# Selecting a crystal from crystals that contain selenium by its mean nearest-neighbour distance

The question in this part is which of 12 crystals that contain selenium has a mean nearest-neighbour distance of 2.78 Å, within 0.02 Å, where the mean nearest-neighbour distance is calculated for one candidate at a time with vdW-DF-C09 in SIESTA 5.4.2. The table below lists the known mean atomic mass of all the candidates.

```
candidate   structure  mean atomic mass (u)
BiSe            P-3m1                143.98
TiNiP2Se6          C2                 64.23
VWTe2SeS         P3m1                100.17
CsLaSe2          R-3m                107.44
BaNa2SiSe4      I-42m                 65.91
CaSn3Se4        Pm-3m                 89.01
TiPtSe2S2        C2/m                 77.50
GeSe2          rutile                 76.86
Cd2SeS         P4/mmm                 83.96
WMoSe4           P3m1                 99.28
Sb2Te2Se          R3m                115.54
GaIn7TeSe7       P3m1                 97.12
```

Among crystals that contain selenium, previous results suggest that when the mean atomic mass is higher, the mean nearest-neighbour distance is mostly larger too, so this relation was used to select candidates. The search begins with CsLaSe2, for which the calculation gives 3.16 Å. The result is too high, which points to a lower mean atomic mass. The next candidate is therefore GeSe2, with a mean atomic mass of 76.86 u, and it gives 2.59 Å. Drawing a straight line through the last two results, the target would be reached at a mean atomic mass of about 87.05 u, so the nearest remaining candidate, CaSn3Se4 (89.01 u), was calculated next and gives 3.00 Å. A straight line through the last two results puts the target at a mean atomic mass of about 82.49 u. Of the remaining candidates, Cd2SeS comes closest with 83.96 u, and it gives 2.77 Å. Since this result lies within the tolerance, this crystal is the one being looked for, and the search was complete after four runs.